## Screening crystals that contain lithium for a target transverse speed of sound

We searched among 12 crystals that contain lithium for one with a transverse speed of sound of 2.985 km/s, within 0.060 km/s, calculating the transverse speed of sound with PW91 in SIESTA for one candidate at a time.

Values of the volume per atom for all candidates are available from earlier calculations and are listed below.

```
candidate             volume per atom (Å³)
Li2ZrTi (Imma)                        20.0
Li4H3IO3 (P2_1/m)                     13.9
Li4Zr3Ti (I4mm)                       20.8
LiNbO3 (R-3)                          11.5
Li2InNi (F-43m)                       15.0
Li3P (Fm-3m)                          13.5
NaLiS (half-Heusler)                  20.2
LiZnAlF6 (P312)                       10.5
LiBiTe2 (R-3m)                        30.0
Li2TiWO6 (R3)                         10.9
Li2In (Cmcm)                          18.9
LiLaAg2 (P4/mmm)                      23.1
```

The choice of candidates was guided by earlier results for crystals that contain lithium, in which a larger volume per atom mostly goes together with a lower transverse speed of sound. The first candidate, Li2In, gives a transverse speed of sound of 2.256 km/s. The value falls short of the target, and we therefore selected Li4H3IO3, whose volume per atom of 13.9 Å³ is smaller. Its calculation gives 1.960 km/s. Contrary to the rule of thumb, the result for Li4H3IO3 moved away from the target, indicating that the volume per atom is not the sole factor, and the search continued with the remaining candidates. As the value lies below the target, the search continued with LiZnAlF6, which has a smaller volume per atom of 10.5 Å³ and gives 3.314 km/s. A straight line through the last two results puts the target at a volume per atom of about 11.3 Å³. Of the candidates left, LiNbO3 comes nearest, with 11.5 Å³. It gives 3.043 km/s. With agreement within the tolerance, this crystal is the one sought, found after four runs.